Which of these 9 crystals of space group I-4m2 comes to a maximum atomic spin moment of 3.93 μB, within 0.10 μB? Each is calculated in turn with PBE using the unnamed plane-wave code.

For each candidate, the volume per atom is already known from previous calculations:

| candidate | volume per atom (Å³) |
|---|---|
| HfCoNiSi2 | 13.6 |
| MnCuSb | 18.8 |
| TiVO4 | 11.3 |
| MnAuSb | 22.3 |
| CaCoAgAs2 | 19.1 |
| GdYV2O8 | 13.8 |
| FePdB2 | 9.2 |
| MnPtSb | 20.4 |
| NbFeO4 | 12.6 |

Earlier results for crystals of space group I-4m2 show that those with a larger volume per atom mostly have a larger maximum atomic spin moment. This guides the choice among the candidates.

For CaCoAgAs2, calculated first, the result is 1.26 μB.

The last value is too low. A larger volume per atom points to MnAuSb, at 22.3 Å³, which gives 4.15 μB.

The last value is too high. A smaller volume per atom points to MnPtSb, at 20.4 Å³, which gives 3.97 μB.

With a value this close to the target of 3.93 μB, this crystal is the answer, found after three runs.